### Search for a prescribed minimum direct gap among crystals that contain indium

Using Quantum ESPRESSO 7.5 with LDA, we screen 12 crystals that contain indium one by one for a minimum direct gap of 1.99 eV within 0.08 eV. The calculations use structures previously relaxed with PBE. The table gives the known mean atomic mass of every candidate.

```
candidate          mean atomic mass (u)
Y2Sc3InN6 (Cm)                       43
YSc2AlIn2N6 (Cm)                     43
AlInO3 (R3c)                         38
AlIn2AsP2 (P3m1)                     66
Y2GaInN4 (Cm)                        52
AlInAs2 (P-4m2)                      73
AlIn2N3 (P-3m1)                      50
InSbTeS2 (Imm2)                      86
AlGa3In4N8 (Pm)                      50
AlIn2P3 (P3m1)                       58
Sc2Al3InN6 (C2/m)                    31
ScAl2InO6 (R3)                       31
```

Guided by earlier results, in which crystals that contain indium with a higher mean atomic mass mostly show a smaller minimum direct gap, the search proceeds accordingly.

First, YSc2AlIn2N6 is calculated: 1.78 eV.

Too low. A lower mean atomic mass is needed, so Sc2Al3InN6 (mean atomic mass 31 u) is calculated, giving 2.04 eV.

With this result, the crystal matching 1.99 eV is found.